At which share of Cl replaced by Br does the band gap of NaCl (rock salt) reach 5.521 eV, give or take 0.050 eV? Calculations with r2SCAN in VASP can answer that. Runs are possible at 0, 25, 50, 75 and 100 %, and at no other settings.

A first calculation at 100 % yields 5.010 eV.

The opening run sat at one end of the range of settings, and its value was too low. With only one direction left to explore, we move to 50 %, which produces 5.493 eV.

That is within the tolerance, so the search ends here after two runs.